At which biaxial strain in the (010) plane does the density of Hf3Ni2Si3 (Cmcm) reach 10.13 g/cm³? A deviation of 0.02 g/cm³ is allowed. The runs use PBEsol in SIESTA. The settings at which a calculation may be performed are restricted to -0.8, 0, +0.8 and +1.6 %.

The search begins at 0 %. There the value is 10.25 g/cm³.
So far the result was too high. It is known that stretching a crystal usually lowers its density. That pointed to +0.8 % as the next setting. The run gave 10.16 g/cm³.
Progress, but not enough. The next run goes further, to +1.6 %. The result is 10.08 g/cm³.
Result: no setting fits. The neighbours +0.8 % and +1.6 % straddle the target of 10.13 g/cm³. Both miss it by more than the tolerance. The closer value is 10.16 g/cm³, for +0.8 %. A straight line between the two results reaches the target at about +1.10 %.